## Searching crystals of space group R3m that contain selenium for a wanted elastic constant C44

We have 14 crystals of space group R3m that contain selenium to choose from. We want one with an elastic constant C44 of 6.41 GPa, give or take 0.60 GPa. Each candidate is calculated in turn with PET-MAD-S 1.6+D3(BJ) in UPET.

The table below lists the formation energy for every candidate, taken from earlier calculations.

| candidate | formation energy (eV/atom) |
|---|---|
| In4TeSe2S | -0.62 |
| ZnSnSe2 | -0.51 |
| In2TeSe | -0.55 |
| Al2TeSe | -0.59 |
| MgZn4Se2S3 | -1.09 |
| Hg4Te3Se | -0.19 |
| ScBiTe2Se | -0.97 |
| ZnPbTeSe | -0.40 |
| BeCdSeS | -0.87 |
| Ga2TeSe | -0.54 |
| ScSbTeSe2 | -1.06 |
| Zn2CdHgSe4 | -0.65 |
| MgHgTeSe | -0.74 |
| ZnHgSeS | -0.55 |

To choose, we use what earlier results show for crystals of space group R3m that contain selenium. Those with a higher formation energy mostly have a lower elastic constant C44. The first candidate is ZnSnSe2. Its elastic constant C44 comes out as 10.81 GPa. The result is too high. We move to a higher formation energy and take ZnPbTeSe (-0.40 eV/atom). It gives 6.07 GPa. The search is over after two runs: this crystal is the one we were looking for.